## Adjustment of biaxial strain in the (0001) plane to reach a prescribed in-plane stress for Sn5Se7S3 (P3m1)

At which biaxial strain in the (0001) plane does the in-plane stress of Sn5Se7S3 (P3m1) come to −4.214 GPa, within 0.300 GPa? This is answered by rev-vdW-DF2 calculations carried out in VASP 6.6.1. The settings available for runs are limited to -3, -1.5, +1.5 and +3 %.

Starting at +3 %, the result is 2.936 GPa. It is known that more stretching needs more tensile stress. With the current value too high, +1.5 % was therefore chosen next, and 1.604 GPa was obtained. The last step went the right way but not far enough, so −1.5 % is tried next. It gives −1.879 GPa. From a straight line through the last two results, the target is expected at about −3.5 %. The run at −3 %, the nearest possible, gives −4.049 GPa. With this, −4.214 GPa is matched within the tolerance after four runs, and the search is closed.